## Search for the pressure that gives ScInCdO4 (R3m) a target density

The search concerns ScInCdO4 (R3m): which pressure gives a density of 5.643 g/cm³, within 0.020 g/cm³? It is carried out with PBE in VASP 6.6.1. The available settings are limited to 0, 3, 6 and 12 GPa.

A first run at 12 GPa gives 6.045 g/cm³. The value so far is too high. Since pressure raises the density, 6 GPa was run next. It gave 5.837 g/cm³. The last two runs, joined by a straight line, point to about 0.4 GPa. At 0 GPa, the nearest available, 5.600 g/cm³ is obtained. The target is enclosed by the runs at 0 GPa and 6 GPa, so 3 GPa is run next and gives 5.723 g/cm³. The search ends without a match. Between 0 GPa and 3 GPa, which are adjacent settings, the target of 5.643 g/cm³ is crossed, but neither result is within the tolerance. Closest: 0 GPa, giving 5.600 g/cm³. By linear interpolation, the target would be reached at about 1.0 GPa.